The band gap of Si3GeO8 (Pmmm) as a function of strain along [100] under uniaxial stress: locating a target value

For Si3GeO8 (Pmmm), we look for the strain along [100] under uniaxial stress that gives a band gap of 6.859 eV, accepting a deviation of 0.010 eV. The runs are done with GPAW 26.7.0 at the PBE0@PBE level. The calculations used structures that had first been relaxed with r2SCAN. Keep in mind that calculations are possible at 0, +0.5, +1 and +1.5 % and at no other settings.

The first run, at +1 %, gives 6.764 eV. The value is below the target. A single run does not show the direction, so we try 0 % next and obtain 6.880 eV. The target lies between the results at 0 % and +1 %, so we try +0.5 %, which lies between them. It gives 6.822 eV. Result of the search: no setting found. Neighbouring settings 0 % and +0.5 % give values on either side of the target of 6.859 eV, and both are outside the tolerance. Closest setting: 0 %, at 6.880 eV. Linear estimate for the target: about +0.18 %.